We sought the biaxial strain in the (0001) plane at which the volume per atom of Ga3In4As7 (R3m) reaches 25.505 Å³, within 0.050 Å³, using SevenNet-l3i5+D3(BJ) calculations in SevenNet 0.13.0. Runs are available at -3, -2, -1 and 0 % and at no other settings.

A calculation at -1 % gives a value of 25.814 Å³. Given that stretching a crystal usually gives it more volume, and that the value found so far is too high, the search continues at -3 %. The result there is 25.154 Å³. From the last two runs, a linear estimate puts the target at approximately -1.9 %. At -2 %, the closest available setting, the value is 25.488 Å³. As this falls within the tolerance, the search stops, having taken three runs in total.